Selecting a candidate by band gap from crystals of space group Imm2 that contain phosphorus

To find which of 8 crystals of space group Imm2 that contain phosphorus reaches a band gap of 1.5 eV (within 0.1 eV), candidates were run one by one with revTPSS in VASP. Before these calculations, all structures were relaxed using PBEsol.

For guidance, the table gives the already known mean atomic mass of every candidate.

```json
[
  {"candidate": "AlIn2P3", "mean atomic mass (u)": 58.26},
  {"candidate": "Sn2Pb4P2O13", "mean atomic mass (u)": 63.63},
  {"candidate": "Ga2InAsP2", "mean atomic mass (u)": 65.19},
  {"candidate": "AlGa2P3", "mean atomic mass (u)": 43.23},
  {"candidate": "P3N5", "mean atomic mass (u)": 20.37},
  {"candidate": "In3AsPN", "mean atomic mass (u)": 77.39},
  {"candidate": "In3Sb2P", "mean atomic mass (u)": 103.16},
  {"candidate": "TaNbP2", "mean atomic mass (u)": 83.95}
]
```

Earlier results for crystals of space group Imm2 that contain phosphorus show that those with a higher mean atomic mass mostly have a smaller band gap. This guides the choice of candidates. Starting with Ga2InAsP2 gives a band gap of 0.9 eV. Next, AlGa2P3, picked for its lower mean atomic mass of 43.23 u because the last value was too low. It returns 1.6 eV. The crystal meets the requirement, so no further candidates are checked. Total: two runs.